This search goes through 13 aluminium-doped crystals to find one whose substitution energy is -0.6 eV, within 0.1 eV. Candidates are run one at a time with r2SCAN+D3(BJ)-ATM in the unnamed plane-wave code.

For each candidate, the change in volume per atom is already available from earlier calculations. The values are as follows.

| candidate | crystal structure | defect | change in volume (%) |
|---|---|---|---|
| SiO2 | P4_2/mnm | Al-doped, cell of 24 atoms | 1.8 |
| BeSnAsP | Cc | Al-doped, cell of 32 atoms | 1.8 |
| MgInAg2F7 | Imma | Al-doped, cell of 44 atoms | -2.8 |
| La2MgGeO6 | R-3 | Al-doped, cell of 40 atoms | -0.2 |
| CuGe2As3 | Cc | Al-doped, cell of 36 atoms | -0.3 |
| ZnCu2SiSe4 | I-4 | Al-doped, cell of 32 atoms | 1.1 |
| GaAgSe2 | I-42d | Al-doped, cell of 40 atoms | -0.1 |
| Sb2AsS2 | C2/m | Al-doped, cell of 30 atoms | -0.6 |
| In5AgSe4S4 | P-42m | Al-doped, cell of 28 atoms | -1.7 |
| CdCN2 | R-3m | Al-doped, cell of 64 atoms | 1.4 |
| In4CdP4S | R3m | Al-doped, cell of 40 atoms | -1.2 |
| ScZnInO4 | R3m | Al-doped, cell of 28 atoms | -3.0 |
| Mg2Zn2Hg3Te7 | Cm | Al-doped, cell of 28 atoms | 1.5 |

The search is guided by a trend seen in earlier results for aluminium-doped crystals. Those with a larger change in volume per atom mostly also have a higher substitution energy.

For the first candidate, Al-doped ScZnInO4, the calculation gives -2.2 eV.

The target lies above this result, so the search continues with Al-doped In5AgSe4S4, which has a larger change in volume per atom of -1.7 %. It yields -0.9 eV.

Drawing a straight line through the last two results, we expect the target near a change in volume per atom of -1.4 %. The closest remaining candidate is Al-doped In4CdP4S at -1.2 %, which gives -0.6 eV.

Its result is within the tolerance, so the search stops here with this crystal as the answer.